Finding the biaxial strain in the (0001) plane that gives ZnHgSe2 (R3m) the wanted mean nearest-neighbour distance

Task: find the biaxial strain in the (0001) plane at which the mean nearest-neighbour distance of ZnHgSe2 (R3m) reaches 2.5332 Å, within 0.0010 Å. Each trial is a PET-OMat-S calculation in UPET. Keep in mind that calculations are possible at -2, -1, 0 and +1 % only.

At 0 %, the first run gives 2.5450 Å. So far the result is too high, and it is known that stretching a crystal usually moves its atoms apart. The search therefore continues with -1 % and obtains 2.5373 Å.

From a linear estimate based on the last two runs, the target lies near -1.5 %. The closest setting we can use is -2 %, giving 2.5300 Å. No setting meets the tolerance. The target of 2.5332 Å lies between the results for -2 % and -1 %, two neighbouring settings, but neither is close enough. The closer one is -2 %, with 2.5300 Å. A straight line between the two results reaches 2.5332 Å at about -1.6 %.

Below, each run appears in the order it was made.

<table>
<tr><th>strain (%)</th><th>mean nearest-neighbour distance (Å)</th></tr>
<tr><td>0</td><td>2.5450</td></tr>
<tr><td>-1</td><td>2.5373</td></tr>
<tr><td>-2</td><td>2.5300</td></tr>
</table>